Calculations with GFN1-xTB in tblite are used to find at which strain along [1-100] under uniaxial stress the minimum direct gap of Si3N4 (P31c) comes to 5.21 eV, within 0.01 eV. Relaxation of the structures was done earlier with PBEsol, not with the method used here. The available settings are 0, +0.5, +1 and +1.5 %. No other settings can be run.

The search begins at +1 %, which gives 5.13 eV. This lies below the target. A second setting, +0.5 %, is tried to find the direction. The result is 5.19 eV.

That moved toward the target but fell short. At 0 %, further on, the result is 5.24 eV. The search ends without a match. The target of 5.21 eV sits between the results for 0 % and +0.5 %. These settings are adjacent, and neither result is close enough. The best is +0.5 %, giving 5.19 eV. Interpolating linearly gives an estimate of about +0.30 %.